Take CaTe (rock salt). We change its thickness of a film with (110) faces until the ionisation energy is 4.16 eV, within 0.01 eV. The calculations are revPBE, done in VASP. The structures were relaxed beforehand. That was done with PBEsol. Nothing between the listed points is computed. The available settings are 6.7, 11.1, 15.6 and 20 Å.

At 11.1 Å, the first run gives 4.07 eV. That is too low. One run does not tell us which way to go, so we try 15.6 Å. It gives 4.16 eV. This meets the target 4.16 eV within the tolerance. No more runs are needed.